Matching a wanted band gap within crystals of two elements

There are 12 candidates, all crystals of two elements. The goal is a band gap of 2.378 eV, with a tolerance of 0.090 eV. Calculations use LDA in PySCF, one crystal at a time. The geometries are r2SCAN-relaxed.

For every candidate, the mean atomic mass is already known:

| candidate | structure | mean atomic mass (u) |
|---|---|---|
| SiS2 | P3_221 | 30.7 |
| SrH2 | fluorite | 29.9 |
| TaPd | P4/nmm | 143.7 |
| SiC | zinc blende | 20.0 |
| SiC | P6_3mc | 20.0 |
| LaCd | CsCl type | 125.7 |
| ZnTe | wurtzite | 96.5 |
| NbB2 | P6/mmm | 38.2 |
| PbSe | rock salt | 143.1 |
| In3Ag2 | P-3m1 | 112.0 |
| LiF | CsCl type | 13.0 |
| SnSe | rock salt | 98.8 |

Earlier results cover crystals of two elements. In these, the band gap is mostly smaller where the mean atomic mass is higher. The search uses this as a guide.

ZnTe is calculated first. It gives 1.024 eV.

Too low. SiS2, with a lower mean atomic mass of 30.7 u, comes next. It yields 2.338 eV.

The result matches 2.378 eV. This crystal is the answer.